**A target volume per atom for PbS (rock salt) and the isotropic strain that yields it**

This search concerns PbS (rock salt). We want its volume per atom to come to 28.8 Å³, within 0.1 Å³, by choosing the isotropic strain. Each setting is calculated with r2SCAN in the unnamed code. The runs are limited to 0, +0.5, +1, +1.5, +2, +2.5 and +3 %.

We start at 0 %. The result is 26.7 Å³. Our value is too low. It is known that a stretched lattice has more volume per atom. This points to +0.5 % as the next setting. With +0.5 %, the value is 27.1 Å³. By a straight line through the last two points, the target lies at about +2.62 %. We run at +2.5 %, the nearest setting. This gives 28.7 Å³. This value is close enough to the target. No further runs are needed.